Using MACE-MPA-0+D3(BJ) in MACE, we searched for the share of P replaced by Sb giving a longitudinal speed of sound of 4.648 km/s for Al3In3As2P4 (Cm), to within 0.050 km/s. Runs were possible only at 25, 50, 75 and 100 %.

A first run at 25 % gave 5.066 km/s.

With the first run at one end of the range and its value too high, the remaining settings all lay on one side. We ran 50 % next and obtained 4.679 km/s.

This was within the tolerance, and the search ended after two runs.